Among 10 crystals that contain magnesium, you look for an effective electron mass of 1.46 mₑ, with a tolerance of 0.01 mₑ. The calculations run one by one in CP2K with PBE+D3(BJ). Before these calculations, another method, PBEsol, relaxed the structures. Earlier calculations give the band gap for every candidate. We collect these values in the following table.

\begin{tabular}{lrr}
\hline
candidate & structure & band gap (eV) \\
\hline
Mg3CdH6F2 & Amm2 & 2.76 \\
Mg3CdH2F6 & C2/m & 5.05 \\
Mg2Al3GaO8 & Cm & 3.41 \\
Mg4SiSnO8 & I-4 & 2.90 \\
Mg3CdH8 & Cmmm & 2.16 \\
Mg2As2O7 & C2/m & 3.14 \\
MgZn3CdO5 & Cm & 0.79 \\
Mg2Cd2HgS5 & R3m & 0.95 \\
MgZn2TeSe2 & P3m1 & 0.84 \\
Mg2ZnO3 & C2/m & 2.69 \\
\hline
\end{tabular}

Past results for crystals that contain magnesium guide the search. In these crystals a larger band gap mostly means a larger effective electron mass.

Mg4SiSnO8 comes first, with an effective electron mass of 0.37 mₑ. To raise the value, you take Mg3CdH2F6, with a larger band gap (5.05 eV), and obtain 1.46 mₑ. The value is close enough to 1.46 mₑ, so this crystal is the answer.